Which of 14 crystals that contain gallium has a mean nearest-neighbour distance of 2.5905 Å, within 0.0200 Å? We calculate the mean nearest-neighbour distance with PET-OMat-S+D3(BJ) in UPET 0.3.1, one candidate at a time.

The table below lists the mean atomic mass of each candidate, which is already known.

| candidate | mean atomic mass (u) |
|---|---|
| Ga3In2P5 (R3m) | 59 |
| Al2GaIn3P6 (P3m1) | 54 |
| GaIn2Se3 (Cm) | 89 |
| AlGa4InP6 (R3) | 51 |
| Sc5AlGaN7 (Cm) | 30 |
| Ga3SbAsP (Cm) | 73 |
| Ga2Cu2SeS3 (C2) | 55 |
| Al2GaP3 (P3m1) | 36 |
| Ga3AlAs4 (I-42m) | 67 |
| AlGa3Ru2 (C2) | 73 |
| Ga3Fe (P4_2/mnm) | 66 |
| Ga2In2AsP3 (R3m) | 67 |
| GaIn3S4 (Cm) | 68 |
| GaIn2B3P3N3 (P31m) | 39 |

For crystals that contain gallium, a higher mean atomic mass has mostly gone together with a larger mean nearest-neighbour distance in earlier results, and this helps us decide which candidate to try. The search starts with Ga3SbAsP, which gives 2.4392 Å. Too low. The next choice is GaIn2Se3, with a higher mean atomic mass of 89 u, and it yields 2.5831 Å. That is close enough to 2.5905 Å, and the search among the crystals is complete.